A search through crystals of four elements for a given electronic permittivity

Calculations with r2SCAN in the unnamed code, one candidate at a time, are used to find which of 14 crystals of four elements has an electronic permittivity of 3.84, allowing 0.20. Each candidate's band gap has been calculated before, and those values are collected below.

```
candidate   structure  band gap (eV)
CaMgSi2O6        C2/c            6.0
MgZnCd2Te4         Pm            1.6
Ba2TaAlO6       Fm-3m            4.1
MgCd2HgS4       I-42m            1.6
BeCd3Se2S2       Cmm2            1.8
LiGaSnS4          I-4            2.8
La2MgSiO6         R-3            4.5
CuAg2PS4          I-4            1.5
AlGaCu2S4         I-4            1.7
Sr2HfSiO6       Fm-3m            4.9
Ba3TaNbO8         R3m            5.3
Al2Ga4P3N3       C222            1.4
Ba2LaTaO6        C2/m            4.1
MgCd3Se2S2       Cmm2            1.7
```

Among crystals of four elements, the band gap and the electronic permittivity tend to move in opposite directions in earlier results, so a larger band gap points to a lower electronic permittivity. This helps decide where to look.

The calculation begins with CuAg2PS4 and returns 7.35.

Since the value is above the target, the search moves to a crystal with a larger band gap, namely Sr2HfSiO6 (4.9 eV), which gives 3.93.

With that, the target of 3.84 is met within the tolerance, and the search has found its crystal after two runs.